**Picking out one of the crystals of four elements by its transverse speed of sound**

The aim is to find, among 8 crystals of four elements, a crystal whose transverse speed of sound is 2.050 km/s to within 0.090 km/s. Each candidate is calculated in turn with PBE using VASP.

Earlier calculations already give the mean nearest-neighbour distance for every candidate, as listed here:

| candidate | structure | mean nearest-neighbour distance (Å) |
|---|---|---|
| LuNbSi2O8 | I-4m2 | 1.72 |
| AlGa2AsP2 | P3m1 | 2.40 |
| Cd4TeSeS2 | Pm | 2.62 |
| SrZrAl2O6 | P4/mmm | 2.00 |
| NaBiSeS | R3m | 2.91 |
| SiGe2PbO8 | P2 | 1.85 |
| ZnCd2TeSe2 | P3m1 | 2.62 |
| NaAsSeS | R3m | 2.71 |

Since earlier results for crystals of four elements show that a larger mean nearest-neighbour distance mostly comes with a lower transverse speed of sound, that relation is used to decide which candidate to try.

1. First up is NaAsSeS, with a result of 2.580 km/s.
2. As the result lies above the target, the search continues with NaBiSeS, where the mean nearest-neighbour distance is larger at 2.91 Å, and obtains 2.011 km/s.

This crystal fits the requirement, so no further candidates need to be checked.